Which of these 12 crystals that contain cadmium has a band gap of 3.12 eV, within 0.10 eV? We find out by calculating one candidate after another with WC in SIESTA. Structure relaxation was done separately, with r2SCAN.

Each candidate with its mean atomic mass, which we already have:

\begin{tabular}{lr}
\hline
candidate & mean atomic mass (u) \\
\hline
MgZn2CdSi2O8 (C2) & 32 \\
CdTiO3 (I4/mcm) & 42 \\
Al4CdO7 (C2/c) & 28 \\
Mg2Cd6Se5S3 (Cm) & 76 \\
Zn9Cd (Amm2) & 70 \\
Cd2Pb3Se5 (C2/m) & 124 \\
Cd3As2 (Pn-3m) & 97 \\
MgZn2CdS4 (Amm2) & 49 \\
KCdI3 (cubic perovskite) & 106 \\
CdAg2SnSe2S2 (Aem2) & 84 \\
Cd5Te3Se2 (Cm) & 110 \\
ZnCd3Te4 (Cmmm) & 114 \\
\hline
\end{tabular}

For crystals that contain cadmium, earlier results point one way: a higher mean atomic mass mostly comes with a smaller band gap. The choice of candidate follows this.

The first crystal calculated is KCdI3. Result: 0.00 eV. Below target. Next is Al4CdO7, with a lower mean atomic mass of 28 u. Result: 3.09 eV. This crystal meets the condition, and the search ends here.